This section determines the biaxial strain in the (0001) plane at which the volume per atom of AlGaInP3 (P3m1) reaches 22.874 Å³, within 0.050 Å³, using GFN1-xTB calculations in tblite 0.8.0. Calculations are available only at the settings -3, -2, -1 and 0 %.

A first calculation at -2 % yields 22.582 Å³. It is known that stretching a crystal usually gives it more volume. As the result so far is too low, the search moves to 0 %, where the value is 23.213 Å³.

The last two runs, joined by a straight line, point to roughly -1.1 %. At -1 %, the closest setting that can be used, the result is 22.897 Å³. The target of 22.874 Å³ is thereby met within the tolerance, and the search ends after three runs.